The aim here is to find the strain along [100] under uniaxial stress that gives HfTi2NbO8 (Cmm2) a density of 5.903 g/cm³ within 0.006 g/cm³. All calculations were done with MACE-MPA-0 in MACE. Only -2, -1, 0, +1 and +2 % can be used as settings.

A first run at +1 % results in 5.807 g/cm³. The value so far is too low. Since stretching a crystal usually lowers its density, I moved to −1 %, which gave 5.873 g/cm³.

A linear estimate from the last two points gives about −1.9 %, so I chose the nearest available setting, −2 %. This yields 5.901 g/cm³. This falls within the tolerance, which ends the search after three runs.